The aim is to find the pressure that brings the linear thermal expansion coefficient at 300 K of AlRh (CsCl type) to 8.27 ×10⁻⁶/K, within a tolerance of 0.06 ×10⁻⁶/K. The calculations are carried out with PBEsol in VASP. It should be recorded that runs were possible at 0, 1.5, 3 and 6 GPa and at no other settings.

At 0 GPa, the result was 8.58 ×10⁻⁶/K. Because the first run was made at the extreme setting and its result was too high, the search can proceed in one direction only. The run at 1.5 GPa followed and gave 8.26 ×10⁻⁶/K. The target is thus met within the tolerance, and the search concludes. Exactly 8.27 ×10⁻⁶/K would correspond to approximately 1.45 GPa, by interpolation between the runs.